Choice of biaxial strain in its plane for a target maximum zone-centre phonon frequency without LO shift of Mo2Te3S (single layer)

Target: a maximum zone-centre phonon frequency without LO shift of 369.0 cm⁻¹ for Mo2Te3S (single layer), within 1.0 cm⁻¹. The biaxial strain in its plane is varied, and each run is calculated with PBEsol in VASP 6.6.1. The available settings are limited to 0, +1.2, +2.4 and +4.8 %.

At 0 %, the first run yields 379.2 cm⁻¹. With the value of the first run too high at the extreme setting, the search can proceed in one direction only. It continues with +2.4 %, giving 369.7 cm⁻¹. This is within tolerance of the target, 369.0 cm⁻¹, and the search ends after two runs.